# Searching crystals that contain indium for a target formation energy

Among 9 crystals that contain indium, we seek one whose formation energy is -2.189 eV/atom within 0.070 eV/atom, calculating candidates one by one with MACE-MPA-0 in MACE.

Earlier calculations provide the mean nearest-neighbour distance of all candidates, as summarized below.

| candidate | structure | mean nearest-neighbour distance (Å) |
|---|---|---|
| InPt5As | P4/mmm | 2.631 |
| La2GaInO6 | P4/mmm | 2.138 |
| Al3InNi2 | Fmm2 | 2.522 |
| InSnBrO3 | Pmmm | 2.154 |
| Sc2GaInN4 | P2/m | 2.230 |
| Ti2InAgO6 | I-42m | 2.055 |
| Ti3InN4 | Pm-3m | 2.193 |
| AlGa6InO12 | P1 | 1.879 |
| La2In | P6_3/mmc | 3.350 |

The choice is guided by earlier results for crystals that contain indium: in these, a larger mean nearest-neighbour distance mostly comes with a higher formation energy.

For Sc2GaInN4, the first candidate, the result is -0.880 eV/atom. The value is too high, which points to a smaller mean nearest-neighbour distance. The next candidate, Ti2InAgO6 at 2.055 Å, gives -2.211 eV/atom. This crystal is the one sought, which ends the search after two runs.